### Search among crystals that contain oxygen for a given band gap

The question is which of 10 crystals that contain oxygen reaches a band gap of 1.128 eV, with a tolerance of 0.060 eV. Candidates are calculated individually with HSE06@PBE in GPAW. Geometries come from a prior relaxation with rev-vdW-DF2. For each candidate, the mean atomic mass is available in advance:

| candidate | mean atomic mass (u) |
|---|---|
| Tl6SbPO6 (Cm) | 105.4 |
| Sr2TaBiO6 (Pmm2) | 66.1 |
| ZnGe2Sn3O6 (P4mm) | 55.2 |
| Lu2Ge2O5 (P-3m1) | 63.9 |
| ZnSn5O6 (P4mm) | 62.9 |
| GeSn3O4 (P2_1) | 61.6 |
| SnPb2O3 (P2_1/m) | 96.9 |
| Zn3CO (R32) | 44.8 |
| CdSn3O4 (C2/m) | 66.6 |
| Cd3H4O5 (P-3m1) | 35.1 |

The candidates are crystals that contain oxygen. For such crystals that contain oxygen, earlier results link a higher mean atomic mass with a smaller band gap in most cases. The choice relies on this link.

The first calculation, for Zn3CO, yields a band gap of 2.530 eV.

To bring the value down, Tl6SbPO6 is calculated next, with a higher mean atomic mass of 105.4 u. It yields 1.154 eV.

This crystal is the one that was looked for, and the search ends here.